The target was an ionisation energy of 4.324 eV, within 0.090 eV. The candidates were 10 films that contain germanium. I calculated one at a time, with PBE in VASP. The table lists the band gap of every candidate. These values come from earlier calculations.

\begin{tabular}{lrrr}
\hline
candidate & crystal structure & film & band gap (eV) \\
\hline
SiGe3Sn2(010) & Cm & 4.3 Å, H-capped & 1.7 \\
SiGe(100) & Pnma & 13.1 Å, H-capped & 0.5 \\
Al4GeO8(001) & C2/m & 22.8 Å & 1.9 \\
GeSnS2(010) & Cm & 7.9 Å & 1.1 \\
ZrGeO4(100) & I-4m2 & 3.9 Å & 3.2 \\
Ge2Sn2Te3Se(010) & Cm & 6.5 Å & 0.6 \\
GeSn4C3(11-20) & R3m & 3.8 Å & 0.6 \\
Ge5Sn(001) & C2/m & 10.7 Å, H-capped & 0.5 \\
SiGePbC(11-20) & R3m & 3.9 Å & 0.8 \\
SiGe3(11-20) & R3m & 10.0 Å, H-capped & 0.9 \\
\hline
\end{tabular}

Earlier results help here. For films that contain germanium, those with a larger band gap mostly show a higher ionisation energy. So the band gap guides the search.

I started with SiGe3(11-20), which gave 4.455 eV. That is too high, so I picked a crystal with a smaller band gap: SiGePbC(11-20), at 0.8 eV. It gave 4.723 eV. The rule of thumb failed for SiGePbC(11-20). Its result moved away from the target, so band gap doesn't decide everything. The search went on. To bring the value down, a smaller band gap was needed. SiGe(100), at 0.5 eV, was calculated and returned 4.373 eV. This one fits, so I stopped here.